Calculations with SCAN in VASP are used to find the shear strain between [001] and [010] that brings the minimum direct gap of VSbO5 (Amm2) to 1.64 eV, within 0.02 eV. All structures used here had first been relaxed with LDA. Calculations can be done at 0, +2.25, +4.5 and +6.75 % and at no other setting.

The search begins at 0 %, with a result of 1.26 eV. A value that is too low at the outermost setting leaves a single direction open. The search therefore continues with +2.25 % and obtains 1.49 eV.

A straight line through the two latest results crosses the target near +3.7 %. The closest available setting is +4.5 %, and it yields 1.63 eV. The result lies close enough to 1.64 eV, so the search stops after three runs.

Every run described above is included in the table below, which keeps the order in which the runs were made.

| strain (%) | minimum direct gap (eV) |
|---|---|
| 0 | 1.26 |
| 2.25 | 1.49 |
| 4.5 | 1.63 |